Which of 12 crystals with the antifluorite structure reaches a longitudinal speed of sound of 4.196 km/s, within 0.090 km/s? Candidates are calculated one after another with PBEsol in VASP.

Mean atomic mass is already known for each candidate:

\begin{tabular}{lr}
\hline
candidate & mean atomic mass (u) \\
\hline
Rb2Te & 99.51 \\
In2Au & 142.20 \\
Rb2Se & 83.30 \\
Zn2C & 47.59 \\
K2Se & 52.39 \\
Li2Se & 30.95 \\
K2S & 36.75 \\
Mg2Sn & 55.77 \\
Ga2Au & 112.14 \\
Cu2Ge & 66.57 \\
In2Sn & 116.12 \\
Rh2Bi & 138.27 \\
\hline
\end{tabular}

For crystals with the antifluorite structure, earlier results link a higher mean atomic mass to a lower longitudinal speed of sound in most cases. This trend guides which candidate comes next.

First run: Ga2Au, giving 3.360 km/s. The value is too low. Rb2Se, whose mean atomic mass is lower at 83.30 u, gives 2.744 km/s. Rb2Se shifted the value the wrong way. Mean atomic mass does not account for everything here. To raise the value, K2S (mean atomic mass 36.75 u, so lower) is tried: 4.248 km/s. The result lies within the tolerance, so the search stops at this crystal.